# Tuning the lattice parameter b of WMoSe2S2 (Pm) by share of S replaced by Te

This search varies the share of S replaced by Te for WMoSe2S2 (Pm). The target is a lattice parameter b of 3.3919 Å, give or take 0.0090 Å. The calculations use r2SCAN+D3(BJ) in VASP. Runs are possible only at 0, 25, 50, 75 and 100 %.

At 50 %, the first run yields 3.3212 Å. The value is too low. With one point the direction is unclear. At 100 %, the second run gives 3.4143 Å.

The target is bracketed by the runs at 50 % and 100 %. We run at 75 % in between and get 3.3678 Å. Between 75 % and 100 % the result passes the target of 3.3919 Å. Still, neither setting comes within the tolerance. We report 100 %, with 3.4143 Å, as the closest. The target would be reached at about 88 % on a straight line between them.

All runs described above are listed here in order.

```
share replaced (%),b (Å)
50,3.3212
100,3.4143
75,3.3678
```